### Screening of point defects in crystals that contain germanium for a target substitution energy

Among 13 point defects in crystals that contain germanium, one with a substitution energy of 0.503 eV, within 0.070 eV, is sought. The substitution energy is calculated for one candidate at a time at the PET-OMAD-S level with UPET.

Earlier calculations provide the change in volume per atom of every candidate, and these values are collected below.

\begin{tabular}{lrrr}
\hline
candidate & crystal structure & defect & change in volume (\%) \\
\hline
Si2Ge3C & P3m1 & Bi-doped, cell of 24 atoms & 3.56 \\
Si3Ge & P2/m & Al-doped, cell of 32 atoms & 0.87 \\
CsGeBr3 & R3m & In-doped, cell of 35 atoms & -0.59 \\
Si2GeC & P3m1 & N-doped, cell of 32 atoms & 0.42 \\
Ge3Sn & P3m1 & As-doped, cell of 36 atoms & 0.33 \\
SiGe9 & I-4 & Sn-doped, cell of 40 atoms & 1.54 \\
ZnCu2GeTe4 & I-4 & Au-doped, cell of 40 atoms & 0.20 \\
GeSiC2 & R3m & Al-doped, cell of 28 atoms & 1.10 \\
Si7Ge3Sn2 & P3m1 & Sb-doped, cell of 36 atoms & 0.03 \\
Si4GeC3 & P-4m2 & P-doped, cell of 32 atoms & 3.97 \\
Si5Ge3 & Cm & B-doped, cell of 32 atoms & -2.97 \\
TiVSiGe & Pm & Ga-doped, −0.8\% biaxial strain in the (010) plane, cell of 24 atoms & 0.12 \\
Si4GeC5 & I-4 & In-doped, cell of 40 atoms & 1.71 \\
\hline
\end{tabular}

Among point defects in crystals that contain germanium, a higher substitution energy has mostly been found together with a larger change in volume per atom in earlier work. The selection is guided accordingly. The search begins with Sb-doped Si7Ge3Sn2, for which a substitution energy of 0.326 eV is calculated. The result lies below the target, and the next candidate is therefore N-doped Si2GeC, whose change in volume per atom is larger at 0.42 %. A value of -0.128 eV is obtained. This result for N-doped Si2GeC runs counter to the rule of thumb, so the change in volume per atom cannot be the sole determining factor. The search continues with the remaining candidates. As the result is too low, In-doped Si4GeC5 is calculated next, its change in volume per atom of 1.71 % being larger. It yields 2.268 eV. From a straight line through the two most recent results, a change in volume per atom of about 0.76 % is expected to meet the target. Al-doped Si3Ge (0.87 %) comes closest among those left and gives 0.476 eV. The target of 0.503 eV is thus met by this crystal, and no further candidates were examined.